**Minimum direct gap across crystals that contain aluminium: a search for a target value**

The target is a minimum direct gap of 1.820 eV, with a tolerance of 0.100 eV. We compute candidates from 13 crystals that contain aluminium one after the other, using PBEsol in VASP 6.6.1.

Earlier calculations give the formation energy for every candidate, as the following table shows.

| candidate | structure | formation energy (eV/atom) |
|---|---|---|
| BaZrAl2O6 | I-42m | -3.019 |
| LaAl2BiO6 | Imm2 | -2.829 |
| Al3B3P2N4 | Cm | -0.710 |
| Al2Ga2Bi2Se9 | Pbam | -0.452 |
| AlGa5As4P2 | Pmm2 | -0.354 |
| YAl4Ga3N8 | Pm | -1.101 |
| Sc2AlGa3N6 | P3m1 | -0.979 |
| Al3Ga2P5 | R3m | -0.506 |
| AlSb | wurtzite | -0.105 |
| Al3Ga2Sb4As | Imm2 | -0.158 |
| Ti2AlNi2Sb | R3m | -0.600 |
| Al3AgAs2Se2 | P-4m2 | -0.486 |
| KAlSnO4 | P31c | -2.140 |

Among crystals that contain aluminium, a higher formation energy has mostly gone together with a smaller minimum direct gap in earlier results, and the search makes use of this.

1. The search opens with Ti2AlNi2Sb. Its minimum direct gap is 0.487 eV.
2. The result lies below the target. We move to a lower formation energy and choose KAlSnO4 (-2.140 eV/atom), which yields 2.678 eV.
3. To lower the result, we pick Sc2AlGa3N6, whose formation energy is higher at -0.979 eV/atom. The calculation gives 1.791 eV.

This crystal matches the target of 1.820 eV, and the search stops after three runs.